## The ionisation energy across films with (10-10) faces: locating a target value

We search 11 films with (10-10) faces for one with an ionisation energy of 4.651 eV within 0.070 eV, calculating ionisation energy with LDA in GPAW 26.7.0 for one candidate at a time.

The band gap of the candidates, known from previous calculations, is listed below.

| candidate | crystal structure | film | band gap (eV) |
|---|---|---|---|
| K2BrCl(10-10) | R-3m | 3.8 Å | 3.3 |
| GaAs(10-10) | wurtzite | 6.9 Å | 1.1 |
| MgS(10-10) | P6_3mc | 6.9 Å | 3.0 |
| Cs2ZrF6(10-10) | P-3m1 | 10.7 Å | 6.8 |
| AlN(10-10) | wurtzite | 8.0 Å | 2.6 |
| Mg2ZnO3(10-10) | P-3m1 | 5.1 Å | 1.9 |
| GeSn(10-10) | wurtzite | 7.4 Å, H-capped | 0.8 |
| B6AsP2N3(10-10) | P31m | 13.0 Å | 0.2 |
| Cs2ICl(10-10) | R-3m | 10.1 Å | 3.1 |
| Cd3Te2Se(10-10) | – | 12 Å, Se at the surface | 1.0 |
| AlP(10-10) | wurtzite | 10.0 Å | 1.7 |

Previous results for films with (10-10) faces establish a tendency for the ionisation energy to be higher where the band gap is larger. The search makes use of this. For AlP(10-10), the first candidate, the calculated ionisation energy is 5.845 eV. This is above the target, so the next candidate has a smaller band gap: B6AsP2N3(10-10), with a band gap of 0.2 eV. It gives 4.421 eV. Assuming a straight line through the last two results, the target lies at a band gap of about 0.4 eV. GeSn(10-10) (0.8 eV) is closest and yields 4.605 eV. With this result, the crystal matching the target of 4.651 eV is found.